The task is to find which of 10 crystals of the CsCl type has a density of 2.395 g/cm³, within 0.500 g/cm³. The density is calculated for one candidate at a time with PBEsol in Quantum ESPRESSO. The mean atomic mass of each candidate, known beforehand, is given in the table below.

| candidate | mean atomic mass (u) |
|---|---|
| TaMo | 138.4 |
| CaLi | 23.5 |
| NaS | 27.5 |
| AlRh | 64.9 |
| GaRu | 85.4 |
| CsAu | 164.9 |
| YAg | 98.4 |
| LiIn | 60.9 |
| TaAu | 189.0 |
| TiZn | 56.6 |

In earlier work on crystals of the CsCl type, crystals with a higher mean atomic mass have mostly shown a higher density. The next candidate is chosen with this in mind. For TaMo, the first candidate, the calculation gave 14.135 g/cm³. The result exceeds the target. The next candidate is therefore CaLi, whose mean atomic mass is lower at 23.5 u. Its result was 1.276 g/cm³. A linear estimate from the last two results placed the target at a mean atomic mass of about 33.5 u. The nearest candidate left was NaS (27.5 u), which gave 2.427 g/cm³. This identifies the crystal in question, and no further candidates were examined.